## Selection among crystals of space group P3m1 by band gap

Calculations with r2SCAN in GPAW 26.7.0, performed for one candidate at a time, were used to find which of 13 crystals of space group P3m1 has a band gap of 1.445 eV, within 0.060 eV. Prior to these calculations, all structures were relaxed with PBE.

Each candidate's mean atomic mass, known in advance, appears in the table below.

| candidate | mean atomic mass (u) |
|---|---|
| ZnCdTe2 | 108.2 |
| MgGeN2 | 31.2 |
| Ga3As2N | 62.2 |
| NaCuCl2 | 39.4 |
| GaInSb2 | 107.0 |
| InAuSe2 | 117.4 |
| Cd3Se2S | 87.9 |
| AlGa5PN5 | 39.7 |
| AlGaB2N4 | 21.8 |
| AlGaBi2 | 128.7 |
| ZrSi5C6 | 25.3 |
| Al2GaInN4 | 36.8 |
| AlGa5As2P4 | 54.1 |

Among crystals of space group P3m1, a higher mean atomic mass has mostly gone with a smaller band gap in earlier results. The search was guided by this relation. The first candidate, NaCuCl2, gives a band gap of 1.298 eV. The result falls short of the target. Moving to a lower mean atomic mass, we calculated Al2GaInN4 (36.8 u) and obtained 1.416 eV. Since its value matches the target of 1.445 eV within the tolerance, this crystal is the one that was looked for.